**Searching crystals of space group I-4 for a target mean nearest-neighbour distance**

We want to find, among 11 crystals of space group I-4, one with a mean nearest-neighbour distance of 1.7464 Å give or take 0.0400 Å. Each candidate is calculated in turn using SevenNet 0.13.0 with SevenNet-l3i5. The table below lists the mean atomic mass of each candidate, which is already known.

```
candidate,mean atomic mass (u)
GaInCu2Se4,78.44
GaInCu2Te4,102.75
ScSbO4,38.45
MgCdPb2Sb4,129.77
ZnGa2Te4,102.18
SiO2,20.03
SiGeO4,27.45
MgZnHg2Te4,125.16
LaScAlInO6,42.17
GaInCu2S4,54.98
TiGeO4,30.75
```

Previous results for crystals of space group I-4 show mean nearest-neighbour distance mostly increasing with mean atomic mass, so the candidates are chosen with that in mind. For GaInCu2Se4, the first candidate, we get 2.4664 Å. Above target. Going to a lower mean atomic mass, we calculate SiO2 (20.03 u) and get 1.6233 Å. A linear estimate from the last two results points to a mean atomic mass of roughly 28.56 u. We take SiGeO4, at 27.45 u the nearest one left, and obtain 1.6555 Å. Drawing a straight line through the two latest results, we expect the target near a mean atomic mass of 48.40 u. The closest remaining candidate is LaScAlInO6 (42.17 u), which gives 2.0172 Å. The last two results, joined by a straight line, point to a mean atomic mass near 31.15 u. Running TiGeO4, whose mean atomic mass of 30.75 u is the nearest among those left, gives 1.7673 Å. The calculation for TiGeO4 gives 1.7673 Å, so the target is met. In all, five runs were needed.